**Search among crystals that contain arsenic for a target band gap**

It is to be determined which of 15 crystals that contain arsenic reaches a band gap of 1.729 eV, with a tolerance of 0.100 eV. The calculations are run one candidate at a time in VASP, with r2SCAN. The calculations were done on structures that had previously been relaxed with PBEsol.

Already available for all candidates is the mean atomic mass, as listed below.

| candidate | structure | mean atomic mass (u) |
|---|---|---|
| Rb4AsF | R-3m | 73 |
| CuAg2AsSe4 | Fmm2 | 84 |
| Cd2AsI | P3m1 | 107 |
| Al5In3Sb4As2P2 | Cm | 74 |
| TiNbAsC | R3m | 57 |
| K2Hg2SbAs | P-6m2 | 113 |
| Al3In2As5 | R3m | 69 |
| In4SbAs3 | Pc | 101 |
| CoAsO3 | R3c | 36 |
| PbSbAsO6 | P312 | 56 |
| Mn2Cu2PbAs | P4mm | 87 |
| Al3As2P | P3m1 | 44 |
| BaSrCd2As4O14 | P1 | 44 |
| GaIn3As2P2 | P3m1 | 78 |
| SrCu2As2 | I4/mmm | 73 |

For crystals that contain arsenic, earlier results indicate that the band gap is mostly smaller when the mean atomic mass is higher. This trend was applied when selecting candidates.

1. The first candidate is Rb4AsF, for which 0.449 eV is obtained.
2. Too low a value is found, so the search moves to a lower mean atomic mass. For Al3As2P, with 44 u, 1.724 eV is obtained.

The target of 1.729 eV is met within the tolerance, so this crystal is the one that was looked for.